This section determines the biaxial strain in the (0001) plane that brings the volume per atom of W4Te3Se5 (P3m1) to 21.70 Å³, to within 0.05 Å³, using PBE+D3(BJ) as implemented in VASP. Calculations are available only at the settings -1.5, -0.75, 0, +0.75 and +1.5 %.

Starting at 0 %, the calculation produces 21.43 Å³.

It is established that stretching a crystal usually gives it more volume. Since the value so far is too low, the search moved to +0.75 %, where the calculation gave 21.68 Å³. The result at +0.75 %, 21.68 Å³, agrees with 21.70 Å³ within the tolerance, and the search stops after two runs.